This section searches for the thickness of a film with (11-20) faces that gives Hg2TeSe (R3m) an ionisation energy of 4.975 eV, with a tolerance of 0.005 eV. All runs use PBEsol, as implemented in GPAW. Calculations are available only at 4.5, 6.7, 9 and 11.2 Å.

A first calculation at 9 Å gives 5.027 eV. This is too high, and one run does not show in which direction to go, so a second run is made at 11.2 Å. It gives 4.977 eV. At 11.2 Å the value is 4.977 eV, which meets the target of 4.975 eV. The search took two runs.